The task is to find, among 9 crystals of space group I-4 that contain arsenic, a crystal with an electronic permittivity of 10.156 give or take 0.300. We work through the candidates one by one, using PBEsol in VASP. Earlier calculations provide the minimum direct gap of every candidate, as listed here.

```
candidate  minimum direct gap (eV)
ScAsO4                       4.658
Al5Sb4As                     1.456
AlAsO4                       4.381
Al4GaAs5                     1.571
InAsS4                       2.098
GaAsS4                       1.957
Al5As4P                      1.772
BAsO4                        4.843
Al5AsP4                      1.811
```

We can use what earlier results tell us about crystals of space group I-4 that contain arsenic. In these, the ones with a larger minimum direct gap mostly have a lower electronic permittivity, and this steers the search.

The first candidate is Al5Sb4As, and its electronic permittivity comes out at 11.649. The result is above the target. We therefore move to a larger minimum direct gap and try GaAsS4 (1.957 eV), which gives 6.407. A linear estimate from the last two results suggests a minimum direct gap of roughly 1.599 eV. Al4GaAs5, with 1.571 eV, is the nearest candidate left, and its result is 10.221. This crystal matches the target of 10.156, so the search ends after three runs.